In this search, the setting that changes is the share of In replaced by Ga, and the goal is a lattice parameter b of 6.91 Å for In4Te2SeS (single layer), within 0.02 Å. All runs use PBE in the unnamed plane-wave code. The calculations can only be carried out at a fixed set of settings, namely 0, 25, 50, 75 and 100 %.

We begin at 0 %, which gives 7.23 Å. The first run already used a setting at one end of the available range, and its result came out too high. That leaves only settings on one side to try, so the next run uses 50 %. It gives 7.01 Å. A straight line through the last two runs reaches the target at about 73 %. The nearest available setting is 75 %, which gives 6.90 Å. That result lies within the tolerance, and the search ends here, after three runs.